I looked for a formation energy of −1.645 eV/atom, within 0.100 eV/atom, among 8 crystals of space group P-3m1. Each candidate was calculated in turn, using PBEsol in VASP 6.6.1. The table lists the mean nearest-neighbour distance of every candidate. These values come from earlier calculations.

```
candidate     mean nearest-neighbour distance (Å)
Sr3Ti2RuO9                                  2.106
Ni4Ag2Au3Sn3                                2.622
IrRu                                        2.628
Fe8CoNi3                                    2.466
Nb3P2C                                      2.363
Cd5HgS6                                     2.704
Sr3Nb2SnO9                                  2.175
La3ZnTl2                                    3.290
```

Earlier results help here. For crystals of space group P-3m1, those with a larger mean nearest-neighbour distance mostly show a higher formation energy. So the mean nearest-neighbour distance guides the search. The first candidate was Cd5HgS6. Its formation energy came out at −0.447 eV/atom. The result was above the target. So I went to a smaller mean nearest-neighbour distance and chose Nb3P2C (2.363 Å). That gave −0.686 eV/atom. Too high. Next was Sr3Ti2RuO9, with a smaller mean nearest-neighbour distance of 2.106 Å. The result was −2.843 eV/atom. Drawing a straight line through the last two points gives a mean nearest-neighbour distance of roughly 2.249 Å. Sr3Nb2SnO9, at 2.175 Å, is the nearest one left. It gave −2.710 eV/atom. The search came up empty after four runs. For a target of −1.645 eV/atom, the results and the search rule say the mean nearest-neighbour distance should lie between 2.175 Å and 2.363 Å. No untried candidate does. Nb3P2C was the closest, at −0.686 eV/atom.